### Adjustment of share of Si replaced by Ge toward a set bulk modulus for Si (diamond)

This search sought the share of Si replaced by Ge giving Si (diamond) a bulk modulus of 78.37 GPa, within 1.00 GPa. All runs used Tersoff with LAMMPS 22 Jul 2025. Runs were possible only at 0, 25, 62.5, 87.5 and 100 %.

The first run, at 25 %, gave 91.91 GPa. One run above the target left the direction open, so the next was made at 62.5 %. It gave 83.56 GPa. A linear estimate from the last two runs put the target near 86 %. The run at 87.5 %, the closest setting available, gave 78.31 GPa. This was close enough to 78.37 GPa to end the search. In total it took three runs.